Search over share of As replaced by P for a chosen lattice parameter a of As2Te3 (R-3m)

The task is to find the share of As replaced by P at which the lattice parameter a of As2Te3 (R-3m) reaches 7.1347 Å, within 0.0200 Å. Each run is an rVV10 calculation in the unnamed plane-wave code. The workflow accepts 0, 25, 50, 75 and 100 % as settings and no others.

The first run, at 75 %, gives 7.0870 Å. The result lies below the target. To find the direction, a second run at 50 % is needed, and it gives 7.0944 Å.

The result moved toward the target but fell short, so the next run is at 25 %, further on. It gives 7.1864 Å. Between 25 % and 50 % the result passes the target of 7.1347 Å, but both values stay outside the tolerance and no further setting is available. The best result is 7.0944 Å, at 50 %. A straight line through the two results reaches the target at about 39 %.